Searching crystals that contain magnesium for a given band gap

The question addressed here is which of 11 crystals that contain magnesium reaches a band gap of 1.98 eV, allowing a deviation of 0.10 eV. Candidates were calculated singly with PBE in GPAW. The volume per atom of each candidate is known from earlier calculations and is listed in the table below.

\begin{tabular}{lrr}
\hline
candidate & structure & volume per atom (Å³) \\
\hline
MgAgP & Pnma & 17.772 \\
Mg3CdTe4 & Cm & 34.794 \\
MgScZr6Si8 & C2 & 17.790 \\
MgSnTeSe & P4/mmm & 27.265 \\
MgCd5O6 & Cm & 15.992 \\
MgAl2O4 & spinel & 9.796 \\
Mg4Si3GeN8 & P1 & 11.195 \\
MgZn2Te3 & Imm2 & 30.965 \\
Mg3Sc & Cu3Au type & 22.944 \\
MgSiN2 & I-42d & 10.857 \\
MgZnO2 & Cmmm & 12.815 \\
\hline
\end{tabular}

The selection is guided by earlier results for crystals that contain magnesium: in these, a larger volume per atom mostly goes with a smaller band gap. Starting with MgCd5O6, the result is 0.16 eV. The value lies below the target. MgSiN2, whose volume per atom is smaller at 10.857 Å³, is therefore calculated next and gives 3.47 eV. The last two results define a straight line. It reaches the target at a volume per atom of about 13.169 Å³. Among those left, MgZnO2 is closest, at 12.815 Å³, and gives 2.01 eV. This crystal meets the target within the tolerance and is the one sought.